**Searching among crystals with the zinc-blende structure for a target band gap**

We search among 10 crystals with the zinc-blende structure for a crystal with a band gap of 1.6 eV, within 0.1 eV. We calculate the band gap for one candidate at a time with HSE06+SOC in the unnamed plane-wave code. A preceding relaxation with PBE provides the crystal structures used here.

For every candidate, the mean atomic mass is already known and appears in the table below.

```
candidate,mean atomic mass (u)
SiGe,50.4
TiGe,60.2
AlN,20.5
ZnSe,72.2
AlAs,51.0
AlP,29.0
ZnS,48.7
ZnO,40.7
AlSb,74.4
ZnTe,96.5
```

The choice of candidates follows a trend seen in earlier results for crystals with the zinc-blende structure. In these, a higher mean atomic mass usually comes with a smaller band gap.

We start with ZnS and obtain a band gap of 3.2 eV. To bring the value down, we move to AlSb, which has a higher mean atomic mass (74.4 u). Its result is 1.6 eV. This crystal is therefore the one we look for, and the search ends.